The aim of this search is to find the thickness of a film with (010) faces at which the ionisation energy of Al2AsN (Cm) reaches 5.742 eV, within 0.060 eV. Each run is an r2SCAN calculation in GPAW. Runs are available only at the following settings: 3.6, 5.4, 7.1 and 8.9 Å.

At 8.9 Å, the first calculation gives 4.574 eV. Because the first run was made at an extreme setting and came out too low, every remaining choice lies on one side of it. The workflow therefore moves to 5.4 Å, and this run returns 4.887 eV. Since the result moved toward the target but fell short, the next setting is 3.6 Å, further in the same direction. It gives 5.783 eV. With this result inside the tolerance, the workflow stops, having used three runs in total.

The table below lists every run described above, in the order in which it was made.

```
thickness (Å),ionisation energy (eV)
8.9,4.574
5.4,4.887
3.6,5.783
```